At which biaxial strain in the (001) plane does the effective hole mass of CaF2 (fluorite) come to 1.94 mₑ, within 0.01 mₑ? We find out with PBE in SIESTA. We can run the calculation only at -3, -2, -1 and 0 %.

We start at 0 %. The result is 2.01 mₑ. The first run used a setting at one end of the range and gave a value that is too high. Only settings on one side remain. The next run therefore uses -1 %, which gives 1.96 mₑ. One step more in the same direction: -2 %. The result is 1.94 mₑ. This meets the target of 1.94 mₑ. The search ends.